## Searching crystals of the Cu3Au type for a target lattice parameter a

The question here is which of 13 crystals of the Cu3Au type has a lattice parameter a of 4.8350 Å, within 0.0400 Å, with the lattice parameter a calculated for one candidate at a time at the SCAN level in GPAW 26.7.0.

The mean atomic mass of every candidate is already known and is listed in the following table.

```
candidate  mean atomic mass (u)
LaPb3                     190.1
NaPb3                     161.1
LiAu3                     149.5
ScGa3                      63.5
YIn3                      108.3
LiAl3                      22.0
LiGa3                      54.0
YPb3                      177.6
PdMo3                      98.6
HfRu3                     120.4
YAl3                       42.5
YGa3                       74.5
YTl3                      175.5
```

Among crystals of the Cu3Au type, earlier results indicate that a higher mean atomic mass mostly goes together with a larger lattice parameter a, which served as a guide in selecting the next candidate.

HfRu3 is taken as the first candidate and yields 3.9070 Å.

Too low a result leads next to LaPb3, whose mean atomic mass of 190.1 u is higher, and the calculation gives 4.9182 Å.

A straight line through the last two points indicates a mean atomic mass of about 184.4 u, and YPb3, whose mean atomic mass of 177.6 u is the nearest among the rest, returns 4.8250 Å.

As this result meets the target within the tolerance, this crystal is the one being looked for, and the search was complete after three runs.